The aim is to find, among 10 crystals of space group Cm, a crystal whose longitudinal speed of sound equals 3.4 km/s to within 0.1 km/s. Candidates are evaluated successively by PET-OMat-S calculations with UPET.

Earlier calculations provide the mean nearest-neighbour distance for every candidate, as summarised in the following table.

```
candidate      mean nearest-neighbour distance (Å)
GaIn2N3                                      2.057
Co2RhIr                                      2.550
AlGa3In2N6                                   1.978
Al2Ga3SbAs3P                                 2.468
ZnCd3Te2Se2                                  2.648
CoNiPt2                                      2.594
Al4GaAsP4                                    2.392
Zn4Be2Te2Se3S                                2.375
CoNi6PdSi4Ge4                                2.336
CsGeBr2Cl                                    2.775
```

The choice of the next candidate is informed by earlier results for crystals of space group Cm, in which the longitudinal speed of sound tends to be lower where the mean nearest-neighbour distance is larger.

We begin with Al4GaAsP4, for which the longitudinal speed of sound comes out as 6.9 km/s.

The result being too high, the search proceeds to CsGeBr2Cl, whose mean nearest-neighbour distance of 2.775 Å is larger. It returns 2.1 km/s.

Drawing a straight line through the last two points, the target corresponds to a mean nearest-neighbour distance near 2.671 Å. Of those left, ZnCd3Te2Se2 is closest at 2.648 Å, and its result is 3.4 km/s.

This identifies the crystal sought, and no further candidates need to be examined.